# Candidates among crystals of space group R-3m that contain sulfur for a wanted density

I looked for a density of 8.001 g/cm³, within 0.100 g/cm³, among 12 crystals of space group R-3m that contain sulfur. Each candidate was calculated in turn, using PET-OMAD-S in UPET 0.3.1. The table lists the mean atomic mass of each candidate. These values were known beforehand.

\begin{tabular}{lr}
\hline
candidate & mean atomic mass (u) \\
\hline
Cd2TeS & 96.12 \\
CdPbS2 & 95.93 \\
LiMoS2 & 41.75 \\
YTaS2 & 83.49 \\
SrPb3Se2S2 & 116.41 \\
PtSn3S8 & 67.31 \\
KBiS2 & 78.05 \\
Sn2TeS & 99.27 \\
TaBiS2 & 113.51 \\
Pb2SeS & 131.36 \\
PbSnS2 & 97.51 \\
SiSn3S8 & 53.39 \\
\hline
\end{tabular}

I chose by mean atomic mass. In earlier results for crystals of space group R-3m that contain sulfur, crystals with a higher mean atomic mass mostly have a higher density. SrPb3Se2S2 came first, with a result of 7.037 g/cm³. That falls short. A crystal with a higher mean atomic mass should help, so I ran Pb2SeS, whose mean atomic mass is 131.36 u. It gave 8.063 g/cm³. This one fits, so I stopped here.